# Dependence of the density of KZnF3 (cubic perovskite) on biaxial strain in the (110) plane

This section determines the biaxial strain in the (110) plane for which the density of KZnF3 (cubic perovskite) is 3.852 g/cm³ within 0.008 g/cm³. All runs use PET-OMat-S in UPET. Runs are available at -1.2, 0, +1.2 and +2.4 % and at no intermediate or further settings.

Starting at 0 %, the calculated value is 3.805 g/cm³. So far the result is too low. From physics, stretching a crystal usually lowers its density. Accordingly, -1.2 % was run next, and it gave 3.856 g/cm³. This meets the target within the tolerance. The search stops here, with two runs made in total.